This search concerns LiMg (CsCl type). We want the pressure at which its density is 1.597 g/cm³, within 0.010 g/cm³. All runs use MEAM in LAMMPS. You can run the calculation at 0, 1.5, 3 and 6 GPa, but at no other setting.

Run 1 is at 0 GPa. We get 1.312 g/cm³. The value so far is too low. Since pressure raises the density, we move to 3 GPa. It gives 1.474 g/cm³. From the last two runs, a straight line points to about 5.3 GPa. We use 6 GPa, the nearest available setting. The result is 1.603 g/cm³. The result is within the tolerance. The search is done.